Calculations with MEAM in LAMMPS are used to track down the biaxial strain in the (001) plane at which the strain normal to the plane of AlNi (CsCl type) comes to 0.6 %, allowing a margin of 0.1 %. Runs are available at -1, -0.5, +0.5 and +1 % and at no other settings.

To begin with, a run at +1 % gives -1.6 %.

So far the result is too low. Physics offers a guide here: a crystal that is stretched in a plane usually gets thinner across it. Following that hint, the next run uses -0.5 % and yields 0.6 %. This is within the tolerance of the target value, so no further runs are needed.